The task is to find the biaxial strain in the (001) plane that brings the density of MnCoAs4 (P2/m) to 7.20 g/cm³, within 0.01 g/cm³. Each run is a calculation with SevenNet-0 in SevenNet. The allowed settings are -1, 0, +1 and +2 %, and no others.

A first calculation at +1 % yields 7.24 g/cm³. We have a value that is too high. It is known that stretching a crystal usually lowers its density. That points the search toward +2 %. With +2 % we obtain 7.19 g/cm³. This lies within the tolerance, so we are done. The exact target of 7.20 g/cm³ would correspond, by interpolation, to about +1.80 %.